### Setting the in-plane stress of YNi2B2C (I4/mmm) through the biaxial strain in the (001) plane

Which biaxial strain in the (001) plane brings the in-plane stress of YNi2B2C (I4/mmm) to -6.339 GPa? We accept anything within 0.500 GPa. To find out, we run PET-OMat-S in UPET. The catch is that runs exist for -2, -1, +1 and +2 % and for nothing in between.

At +2 %, the first run gives 4.057 GPa. Right now we are too high. From physics, more stretching needs more tensile stress. So the next run should use +1 %. That run gives 2.365 GPa. That step went the right way, but not far enough. So we go further, to -1 %. It gives -2.880 GPa. The last two runs define a straight line. That line reaches the target around -2.3 %. So we go to -2 %, which gives -6.312 GPa. That result falls inside the tolerance. The search ends here, with four runs in total.

Here are all the runs from above, in the order they were made.

```
strain (%),in-plane stress (GPa)
2,4.057
1,2.365
-1,-2.880
-2,-6.312
```